**Screening crystals of space group R3m for a target band gap**

Using r2SCAN in GPAW, we calculate the band gap of 10 crystals of space group R3m one by one until one reaches 1.46 eV within 0.03 eV. We take the crystal structures as relaxed with r2SCAN+D3(BJ) and do not relax them again. Each candidate comes with a known mean atomic mass, listed below.

\begin{tabular}{lr}
\hline
candidate & mean atomic mass (u) \\
\hline
GaSe & 74.35 \\
BiSbSe3 & 113.53 \\
InSe & 96.90 \\
MoTeS & 85.20 \\
W3MoS8 & 75.33 \\
Ga2TeSe & 86.50 \\
GaTlTeSe & 120.17 \\
W4Se7S & 110.02 \\
GaInTeSe & 97.78 \\
PdPtTeS & 115.29 \\
\hline
\end{tabular}

The search draws on earlier results for crystals of space group R3m, in which the band gap is mostly smaller where the mean atomic mass is higher. Our first calculation, on GaTlTeSe, returns 0.30 eV. Since the value lies below the target, we choose a lower mean atomic mass and calculate GaSe (74.35 u), which gives 1.47 eV. That matches the target of 1.46 eV, and the search stops after two runs.